One candidate at a time, PBEsol calculations in FLEUR give the band gap of 12 crystals that contain magnesium, until one reaches 2.0 eV within 0.1 eV. A prior relaxation with r2SCAN provided the crystal structures for these calculations. The table below gives the known mean atomic mass for every candidate.

```
candidate    structure  mean atomic mass (u)
MgCdSe2          P-4m2                    74
Ca2MgAsN        P4/mmm                    39
NaMgP           P4/nmm                    26
MgIn2O4         spinel                    45
Mg4Zn3O7           R3m                    29
YMg3             Fm-3m                    40
Mg2SeS            R-3m                    40
Mg2AlAuTe4       I-42m                    98
KMgAs           P4/nmm                    46
Mg2Co3Ni3C2       P4mm                    43
MgBe2N2          P-3m1                    14
Li2MgSnS4           Pc                    36
```

The choice of candidate follows a trend from earlier results for crystals that contain magnesium: where the mean atomic mass is higher, the band gap is mostly smaller.

1. The search starts with MgBe2N2, which gives 4.0 eV.
2. Too high. The next candidate, KMgAs, has a higher mean atomic mass of 46 u and gives 1.2 eV.
3. The linear estimate from the last two results is a mean atomic mass of about 37 u. The closest remaining candidate is Li2MgSnS4, with 36 u. It gives 2.5 eV.
4. The result is too high, so the next candidate has a higher mean atomic mass: MgIn2O4, with 45 u. It gives 1.9 eV.

The result is close enough to the target, and the search stops at this crystal.